We look for the pressure at which CaTi2PbO6 (P4/mmm) has a mean nearest-neighbour distance of 2.0970 Å, within 0.0010 Å, using MACE-MPA-0 in MACE. Keep in mind that runs can be done only at 0, 2, 4 and 8 GPa.

The first run, at 0 GPa, gives 2.1259 Å.

The value so far is too high. Since pressure usually brings the atoms closer together, the next run uses 4 GPa, which gives 2.1106 Å.

From the last two runs, a linear estimate places the target at about 7.6 GPa. At 8 GPa, the nearest available setting, we obtain 2.0967 Å.

The run at 8 GPa gives 2.0967 Å, which meets the target of 2.0970 Å. This took three runs.

For reference, here are all the runs in the order they were carried out.

| pressure (GPa) | mean nearest-neighbour distance (Å) |
|---|---|
| 0 | 2.1259 |
| 4 | 2.1106 |
| 8 | 2.0967 |